Search among crystals of space group I-4 for a chosen density

Which of 14 crystals of space group I-4 has a density of 1.9 g/cm³, within 0.1 g/cm³? The density is calculated for one candidate at a time with mBEEF in VASP. Each candidate is listed below with its mean atomic mass, which is already known.

```
candidate,mean atomic mass (u)
Be2GeSnAs4,63.6
TiSiO4,23.3
Cu2ZnSnSe4,78.4
GaAgSnS4,60.6
Cd2SiSnP4,61.9
MnAlCdAgO4,45.8
SiGeO4,27.5
LiGaSnS4,46.2
GaAg2BSe4,76.5
GaAg2BS4,53.1
GaAuSnS4,73.4
SnSiO4,35.1
HfSnS4,70.9
Al2CuAgTe4,92.0
```

The choice is guided by earlier results for crystals of space group I-4. In these, a higher mean atomic mass mostly comes with a higher density.

The search starts with HfSnS4. The result is 3.8 g/cm³.

Above the target. The search turns to MnAlCdAgO4, whose mean atomic mass is 45.8 u, a lower value. Its result is 5.5 g/cm³.

The run for MnAlCdAgO4 went the wrong way. The mean atomic mass evidently does not settle the outcome by itself. Being too high, the result pointed to a crystal with a lower mean atomic mass. That was SiGeO4, at 27.5 u, with a result of 3.0 g/cm³.

This is too high. A crystal with a lower mean atomic mass is next: TiSiO4, with 23.3 u. It gives 1.9 g/cm³.

The crystal meets the target. No further candidates are needed.